We want to find the biaxial strain in the (0001) plane at which AlAs (wurtzite) has a strain normal to the plane of -1.189 %, allowing 0.200 % either way. Each run is a calculation with GFN1-xTB in tblite. Runs are available at -3, -1.5, +1.5 and +3 % and at no other settings.

We start at -3 % and get 1.782 %. The value so far is too high. We know that a crystal that is stretched in a plane usually gets thinner across it, so the next setting to try is +1.5 %. It gives -0.798 %.

We moved in the right direction, just not far enough. At +3 % we get -1.562 %. The search ends without a match. The settings +1.5 % and +3 % sit next to each other, and the target of -1.189 % falls between their results, yet both miss the tolerance. Of the two, +3 % comes closest with -1.562 %. If we draw a straight line between the two results, it meets the target at roughly +2.3 %.